At which thickness of a film with (110) faces does the magnetocrystalline anisotropy energy of Fe (bcc) reach 0.135 meV/atom, within 0.002 meV/atom? Calculations with PBEsol in VASP answer this. Calculations are available only at the following settings: 5.9, 7.9, 9.9 and 11.8 Å.

A first calculation at 5.9 Å yields 0.138 meV/atom. Starting at an extreme setting gave a value above the target. The remaining candidates therefore all lie on one side, and 9.9 Å is tried next. The result is 0.098 meV/atom. The target lies between the results at 5.9 Å and 9.9 Å, so 7.9 Å comes next. It gives 0.134 meV/atom. With this value inside the tolerance, no further runs are needed.